# Selection of a crystal by formation energy from crystals that contain tantalum

This search looked for a crystal among 13 crystals that contain tantalum whose formation energy came to -2.98 eV/atom within 0.10 eV/atom, calculating each candidate in turn with LDA in ABINIT 10.8.3.

Earlier calculations had already given the mean nearest-neighbour distance of every candidate. These values were as follows.

| candidate | structure | mean nearest-neighbour distance (Å) |
|---|---|---|
| Ta2MoN3 | P-6m2 | 2.180 |
| TaAlGe2O8 | I-4m2 | 1.767 |
| TaN | zinc blende | 2.024 |
| Ta3Sb | Pm-3n | 2.673 |
| TaMo3 | Cmmm | 2.687 |
| Ta3V | Fm-3m | 2.751 |
| Ta2VN3 | P-6m2 | 2.132 |
| TaNbNi2 | P4/mmm | 2.647 |
| Ta3Sn | Pm-3n | 2.683 |
| Sr2TaAlO6 | Fm-3m | 2.056 |
| LiTaO3 | P4/mbm | 2.025 |
| NaTaO3 | P4/mbm | 2.056 |
| HfTa2C3 | I4/mmm | 2.210 |

Since earlier results for crystals that contain tantalum had mostly paired a larger mean nearest-neighbour distance with a higher formation energy, this relation was used to pick the next candidate. The first candidate was TaMo3, with a formation energy of -0.08 eV/atom. Since the value was above the target, the search moved to a smaller mean nearest-neighbour distance with LiTaO3, at 2.025 Å, which gave -2.98 eV/atom. The result matched the target of -2.98 eV/atom within the tolerance, so this crystal was the one sought.